This section identifies which of 13 crystals that contain hydrogen has a mean nearest-neighbour distance of 2.1207 Å, within 0.0300 Å. The mean nearest-neighbour distance is calculated for one candidate at a time with PBEsol in VASP 6.6.1.

The mean atomic mass of each candidate is already known and is listed below.

```
candidate    structure  mean atomic mass (u)
CoHS2             Cmcm                    31
SrSbH              R3m                    70
KLaZnH6           P3m1                    28
Li2H2SeO5         P2_1                    17
MgMoH2O5           P-1                    22
Sr5As3H       P6_3/mcm                    74
HgGeH6           Fm-3m                    35
Li3AlH6            R-3                     5
LiV2HO6             R3                    21
BaGaGeH           P3m1                    70
Li2PtH2         I4/mmm                    42
CdB2H8          P4_2nm                    13
Li4H4SeSO10         P1                    15
```

Earlier results for crystals that contain hydrogen show that those with a higher mean atomic mass mostly have a larger mean nearest-neighbour distance. This trend guides the choice of candidates. LiV2HO6 is taken first and gives 1.6614 Å. This is too low, so a crystal with a higher mean atomic mass is taken next: Li2PtH2, whose mean atomic mass is 42 u. It gives 1.7822 Å. A result below the target calls for a crystal with a higher mean atomic mass. The next candidate, SrSbH (70 u), gives 2.1392 Å. This crystal is therefore the one sought, and the search ends.